## A target minimum direct gap among crystals that contain tellurium

Among 11 crystals that contain tellurium, we seek one with a minimum direct gap of 1.387 eV within 0.030 eV. The calculations use PBE0@PBE as implemented in GPAW, one candidate at a time. Structural relaxation preceded these calculations and used rVV10.

Each candidate is listed with its known mean atomic mass.

| candidate | structure | mean atomic mass (u) |
|---|---|---|
| W3MoTe8 | P-6m2 | 139.02 |
| GaAsP2Te6 | R3 | 97.22 |
| Ge3SnTe2Se2 | Pm | 93.72 |
| WMoTe4 | C2/m | 131.70 |
| Ge4TeSe2S | Pm | 76.02 |
| WTe2 | R3m | 146.35 |
| MoTe2 | R3m | 117.05 |
| MoTe2 | P6_3/mmc | 117.05 |
| WMoTe4 | P-6m2 | 131.70 |
| WMoTe4 | Pmma | 131.70 |
| Ge7SnTe8 | Cm | 102.99 |

Previous results on crystals that contain tellurium indicate that the minimum direct gap is mostly larger where the mean atomic mass is higher. The search relies on this trend.

We compute WTe2 first and obtain 2.149 eV. The result is too high. We therefore pick a crystal with a lower mean atomic mass: GaAsP2Te6, at 97.22 u. It gives 1.390 eV. The target, 1.387 eV, is thus met by this crystal. In total the search took two runs.